Finding the strain along [100] under uniaxial stress that gives CuBiS2 (Pnma) the wanted uniaxial stress

This section asks which strain along [100] under uniaxial stress gives CuBiS2 (Pnma) a uniaxial stress of 1.061 GPa, within 0.200 GPa. Each run is a PBE calculation in VASP 6.6.1. Runs are only possible at the following settings: -3, -1.5, +1.5 and +3 %.

Our first run is at −3 % and gives −2.055 GPa. So far the value is too low. Since more stretching needs more tensile stress, the next run moves to the side that this points to, with −1.5 %, and gives −0.995 GPa.

From a linear estimate based on the last two runs, the target lies at about +1.4 %. Running at +1.5 %, the nearest available setting, yields 0.924 GPa. With the result inside the tolerance around the target of 1.061 GPa, the search is complete.